The search concerned 14 crystals of space group Cc. A band gap of 4.1 eV, with a tolerance of 0.1 eV, was to be found, and the candidates were calculated one at a time at the r2SCAN level with VASP.

The candidates are listed below together with their mean nearest-neighbour distance, taken from earlier calculations.

| candidate | mean nearest-neighbour distance (Å) |
|---|---|
| AgHgSbS3 | 2.441 |
| Si3Ge3N8 | 1.750 |
| AlInS3 | 2.268 |
| SnSeS | 2.457 |
| Si5GeP8 | 2.235 |
| In3AsP2 | 2.570 |
| Al2GaSb3 | 2.662 |
| AlGaTeSeS | 2.376 |
| ZnInSiN3 | 1.847 |
| HfGeN2O | 1.824 |
| Na3BSe2S | 2.307 |
| TiSiO4 | 1.649 |
| LiPSe2 | 2.380 |
| SnO2 | 1.940 |

Earlier results for crystals of space group Cc show that those with a larger mean nearest-neighbour distance mostly have a smaller band gap. This is used to guide the choice of candidates.

For SnO2, calculated first, the result was 2.8 eV.

A result below the target was obtained, so TiSiO4 was selected, having a smaller mean nearest-neighbour distance of 1.649 Å. The calculation gave 4.6 eV.

Drawing a straight line through the previous two results pointed to a mean nearest-neighbour distance of about 1.730 Å. Among those left, Si3Ge3N8 (1.750 Å) was closest. Its result was 4.0 eV.

This crystal is therefore the one that was sought, and the search is ended.